**Searching crystals that contain molybdenum for a target Fermi velocity**

Among 10 crystals that contain molybdenum, one with a Fermi velocity of 7.34 ×10⁵ m/s (tolerance 0.10 ×10⁵ m/s) is sought. Each candidate is calculated separately, LDA in Elk. Geometry relaxation was done separately, with PBEsol. Known mean atomic mass of each candidate:

```
candidate	structure	mean atomic mass (u)
NiMo2	fluorite	83.53
MoN	rock salt	54.98
WMoC	P3m1	97.27
PdMoSi2	P4/mmm	64.64
MoN	zinc blende	54.98
HfMoCN	P3m1	75.11
Al3Mo	I4/mmm	44.22
WMoN2	Pmm2	76.95
TaMo	P4/nmm	138.45
AgMo	Cmmm	101.91
```

In earlier results for crystals that contain molybdenum, mean atomic mass and Fermi velocity mostly rise together: a higher mean atomic mass goes with a higher Fermi velocity. The next candidate is chosen on that basis. The search starts at WMoC, which gives a Fermi velocity of 6.58 ×10⁵ m/s. Too low, so a crystal with a higher mean atomic mass is next: AgMo (mean atomic mass 101.91 u). It gives 5.65 ×10⁵ m/s. The rule of thumb fails for AgMo: its result moved away from the target. So mean atomic mass is not the only factor. The search goes on. To bring the value up, TaMo is chosen for its higher mean atomic mass (138.45 u). Result: 7.36 ×10⁵ m/s. That is within the tolerance around the target of 7.34 ×10⁵ m/s, so this crystal is the answer. The search took three runs.